Question: at what pressure is the isotopically pure lattice thermal conductivity at 300 K of LiScS2 (R-3m) equal to 8.9 W/(m K), within 0.2 W/(m K)? Method: PET-OMat-S calculations with UPET. The choice is limited to 0, 2, 4 and 8 GPa, the only settings at which runs can be made.

A first run at 0 GPa gives 4.1 W/(m K).

The first result, taken at an end of the range, was too low. That leaves settings on one side only, so we go on with 2 GPa, which yields 5.4 W/(m K).

From the last two runs, a linear estimate puts the target at about 7.4 GPa. At 8 GPa, the nearest available setting, the result is 8.9 W/(m K).

This meets the target within the tolerance, and the search ends.

The table below lists all runs described above, in the order in which they were made.

| pressure (GPa) | lattice thermal conductivity at 300 K, single isotopes (W/(m K)) |
|---|---|
| 0 | 4.1 |
| 2 | 5.4 |
| 8 | 8.9 |